Finding a crystal with a required lattice parameter a among crystals of space group P-31m

Our question is which of 8 crystals of space group P-31m has a lattice parameter a equal to 4.8968 Å, within a tolerance of 0.0600 Å. We answer it by calculating one candidate at a time, with SevenNet-l3i5+D3(BJ) in SevenNet 0.13.0.

The table below gives the mean atomic mass of each candidate, which is known in advance.

| candidate | mean atomic mass (u) |
|---|---|
| HgSb2O6 | 60.01 |
| Li2HfF6 | 34.04 |
| InSiTe3 | 105.14 |
| CdAs2O6 | 39.81 |
| Li2ZrF6 | 24.34 |
| ZrHf2Se6 | 102.45 |
| HgAs2O6 | 49.60 |
| Pt2SnS6 | 77.91 |

For crystals of space group P-31m, earlier results suggest a simple rule: where the mean atomic mass is higher, the lattice parameter a is mostly larger as well. We let this rule guide the search.

For the first run we choose HgSb2O6, and obtain 5.3439 Å. We are above the target, so we look for a lower mean atomic mass. The choice falls on CdAs2O6, with 39.81 u, which gives 4.9024 Å. This crystal therefore meets the target of 4.8968 Å, and the search is complete. It took two runs.